Target: a Debye temperature of 379.9 K, within 20.0 K. Candidates: 13 crystals of space group C2/m. Method: SevenNet-l3i5 in SevenNet, one candidate at a time.

Each candidate's mean atomic mass is already known. It is listed below.

```
candidate,mean atomic mass (u)
Zr7NbN8,53
NiPt2Ir2,167
Hf7NbN8,91
Cr2Al2C3,28
ZrTiMo2C4,47
HfRuSn2O6,61
Pb2SeS,131
Cu2PdPt,107
Fe9CoPt2,79
Rb6Br5Cl,79
Hf4SiGeN8,66
NaLiAl2O4,18
Ti7NbN8,34
```

Among crystals of space group C2/m, a higher mean atomic mass mostly goes with a lower Debye temperature. Earlier results show this, and the search uses it.

The search begins with Ti7NbN8, which gives 751.2 K. Above the target, so we move to a higher mean atomic mass. Cu2PdPt has 107 u and gives 293.0 K. A straight line through the last two results puts the target at a mean atomic mass of about 93 u. Among those left, Hf7NbN8 comes nearest (91 u). It gives 426.5 K. After three runs, the search stopped without a hit. The expected range for the mean atomic mass is 91 u to 107 u. This follows from the results and the rule used to pick candidates. No untried candidate is inside this range. The best result was 426.5 K, for Hf7NbN8.